For Ni5Pd3 (Pm), we are looking for the biaxial strain in the (001) plane that gives a density of 10.28 g/cm³ within 0.03 g/cm³. Each run is a PBEsol calculation in the unnamed plane-wave code. Runs are only possible at -2.4, -1.2, 0, +1.2 and +2.4 %.

Starting from 0 %, we get 10.42 g/cm³. Our current value is too high, and stretching a crystal usually lowers its density. That tells us which side to search, so the next setting was +1.2 %, giving 10.29 g/cm³. This meets the target of 10.28 g/cm³ within the tolerance, and the search is finished.